**A screen of crystals of three elements by longitudinal speed of sound**

Which of 14 crystals of three elements has a longitudinal speed of sound of 1.994 km/s, within 0.100 km/s? The longitudinal speed of sound was calculated for one candidate at a time with PET-OMAD-S in UPET 0.3.1.

Earlier calculations provide the mean nearest-neighbour distance for every candidate, as given in the following table.

```
candidate,structure,mean nearest-neighbour distance (Å)
InAuO2,P6_3/mmc,2.070
NaAsSe2,R3m,2.777
Mg2Cd3Ag3,P-6m2,2.934
YTlS2,R-3m,2.839
Ta2PtW,P4/mmm,2.780
PtIrW2,Pmm2,2.731
Y3GaN4,P-4m2,2.160
Cd3TeS2,I-4m2,2.584
Lu3ZrP4,Pm-3m,2.688
Pb4IBr7,Cm,3.022
Hf4TiN5,C2/m,2.196
TaNbMo2,Heusler,2.767
B2SbAs,R3m,2.116
YMg2B6,R-3m,2.057
```

Within crystals of three elements, the mean nearest-neighbour distance and the longitudinal speed of sound have mostly moved in opposite directions in earlier results, those with a larger mean nearest-neighbour distance having a lower longitudinal speed of sound. The next candidate is chosen accordingly.

For Mg2Cd3Ag3, the first candidate, the calculated longitudinal speed of sound is 3.877 km/s. To lower the result, a candidate with a larger mean nearest-neighbour distance is needed. Pb4IBr7, at 3.022 Å, gives 2.058 km/s. This crystal meets the target within the tolerance and is the one sought.